The goal is the biaxial strain in the (11-20) plane at which GaIn3O6 (R3) has a volume per atom of 12.11 Å³, to within 0.03 Å³. Each run uses PET-MAD-S 1.6 in UPET. Only -2.4, -1.2, 0, +1.2 and +2.4 % are open to calculation.

The first setting tried is +1.2 %. It yields 12.04 Å³.

So far the result is too low. We know that stretching a crystal usually gives it more volume. That points to +2.4 %, which gives 12.20 Å³.

Between +1.2 % and +2.4 % there is no further setting to try. Their results enclose 12.11 Å³ but lie outside the tolerance. +1.2 % comes closest, with 12.04 Å³. Interpolating gives roughly +1.7 %.